# Selection of a crystal with a specified Young's modulus from crystals of space group Aem2

The question addressed was which of 10 crystals of space group Aem2 attains a Young's modulus of 49 GPa, within 8 GPa. The Young's modulus was calculated successively for single candidates, using PET-OMat-S with UPET 0.3.1.

From earlier calculations, the following values of volume per atom are available for the candidates.

```
candidate     volume per atom (Å³)
AlGa3SbAsP2                  23.58
ZnIn2S4                      24.95
BeCu2SnSe4                   22.30
CdAg2SiTe4                   32.81
CdAg2SnSe4                   29.36
CdCu2SiS4                    20.01
Hf3TaSiGe                    18.36
CoNiB                         8.68
ScAl2InN4                    12.80
TiZnCu2Se2S2                 20.90
```

In earlier results for crystals of space group Aem2, candidates with a larger volume per atom mostly showed a lower Young's modulus. The search is directed accordingly.

1. The first candidate was CoNiB, for which a Young's modulus of 281 GPa was obtained.
2. Since the last result was too high, a candidate with a larger volume per atom was taken. For ZnIn2S4 (24.95 Å³), 47 GPa was obtained.

This crystal is therefore the one that was sought, and the search is ended.